Which biaxial strain in the (001) plane gives Ga2InP3 (Imm2) an in-plane stress of -2.4 GPa, within 0.2 GPa? This is determined with PBEsol in CP2K. The settings open to calculation are -2, -1, +1 and +2 %, and no others.

A first run at +1 % yields 1.2 GPa. The current value is too high. It is known that more stretching needs more tensile stress. The next setting is therefore -2 %, giving -2.5 GPa. The result is within the tolerance, and the search stops.